## Finding the right biaxial strain in the (0001) plane for a target density of LaFeO3 (R-3c)

For LaFeO3 (R-3c), which biaxial strain in the (0001) plane brings the density to 6.55 g/cm³, give or take 0.02 g/cm³? We find out by running CHGNet 0.3.0 in the chgnet package. Calculations can be done at -4.5, -3, -1.5 and 0 % and at no other settings.

Starting at 0 %, we obtain 6.45 g/cm³.

The current value is too low. From physics, stretching a crystal usually lowers its density, so the search moves on to −1.5 %. The result is 6.55 g/cm³.

That is within the tolerance, so the search ends here after two runs.